# Locating the share of Pb replaced by Sn that sets the formation energy of MgPb4Te2Se3 (Cm)

Calculations with PBE in VASP 6.6.1 were used to find the share of Pb replaced by Sn at which MgPb4Te2Se3 (Cm) has a formation energy of −0.55 eV/atom, within 0.01 eV/atom. Calculations are available only at 0, 25, 50, 75 and 100 %.

A first calculation at 75 % yielded −0.50 eV/atom.

Since one run alone gives no direction and the value was too high, a second run followed at 100 %. It yielded −0.48 eV/atom.

The last change moved away from the target. We therefore turned to 50 %, on the other side, and obtained −0.53 eV/atom.

The last two runs define a straight line that meets the target at roughly 30 %. The nearest setting we could use was 25 %, and it gave −0.55 eV/atom.

This meets the tolerance. In total, the search required four runs.